**Film height of GeTeSe (single layer) as a function of biaxial strain in its plane**

Target: a film height of 3.288 Å (within 0.004 Å) for GeTeSe (single layer). The biaxial strain in its plane is varied and each setting is calculated with SOGGA in VASP. The entries for this crystal cover -1, -0.5, 0, +0.5 and +1 % and no other settings.

At 0 %, the starting point, the result is 3.301 Å. This is too high, and one run does not show which way to go, so a second run is made at -1 %. It gives 3.357 Å. The change moved away from the target. A run on the other side, at +0.5 %, gives 3.288 Å. The run at +0.5 % gives 3.288 Å, which meets the target of 3.288 Å.

The runs described above appear in the following table in order of execution.

```
strain (%)  height (Å)
0                3.301
-1               3.357
0.5              3.288
```